The goal is a mean nearest-neighbour distance of 2.78 Å, within 0.05 Å, found among 14 crystals that contain selenium. The mean nearest-neighbour distance of each candidate is calculated in turn with PET-OMat-S in UPET. The table below gives the mean atomic mass of each candidate, which is known beforehand.

```
candidate            mean atomic mass (u)
Pb4Te2SeS (Pmm2)                   149.38
K3BaSe2I (P4/mmm)                   77.07
Cs2Ni3Se4 (Fmmm)                    84.20
K3CrAgSeO8 (P3m1)                   34.58
W3SeO12 (P4)                        51.40
Cd6TeSeS4 (P3m1)                    84.11
Mg2Cd2TeSe3 (C2)                    79.74
Cd5HgSe4S2 (P3m1)                   95.22
Zn4SeS3 (Pm)                        54.58
Hg2Sn2TeSe3 (Pmmm)                 125.39
Zn6Te3Se2S (P3m1)                   80.42
Al3CuAs2Se2 (P-4m2)                 56.53
MgZn3Cd4Te5Se3 (Pm)                 96.56
BaCu2Se2 (I4/mmm)                   84.47
```

Among crystals that contain selenium, a higher mean atomic mass has mostly gone with a larger mean nearest-neighbour distance in earlier results. That guides the choice here.

First up is K3BaSe2I, with a mean nearest-neighbour distance of 3.38 Å. Since the result is too high, we turn to K3CrAgSeO8, which has a lower mean atomic mass (34.58 u). It gives 1.95 Å. By a linear estimate, the target needs a mean atomic mass of about 59.24 u. Among the remaining crystals, Al3CuAs2Se2 is closest at 56.53 u. Its result is 2.45 Å. The window for the mean atomic mass is 56.53 u to 77.07 u, based on the results so far and the rule guiding the search. Checked against the untried candidates, it comes up empty. The nearest value we found was 2.45 Å, for Al3CuAs2Se2. The search ends without a match.